Finding the biaxial strain in the (100) plane that gives SbSeI (Pnma) a desired minimum direct gap

The question addressed here is at which biaxial strain in the (100) plane the minimum direct gap of SbSeI (Pnma) reaches 1.39 eV, within 0.01 eV, and it is answered by PBE+D3(BJ) calculations in VASP. Calculations are available only at -2.4, -1.2, 0, +1.2 and +2.4 %, so the answer can be given only in terms of these settings.

The first setting tried is -2.4 %, which gives 1.42 eV.

With the first run at one end of the range producing a value that was too high, only settings lying on one side were left to examine. Of these, -1.2 % came next, and the result was 1.39 eV.

This falls within the tolerance around the target of 1.39 eV, so the search closes after two runs.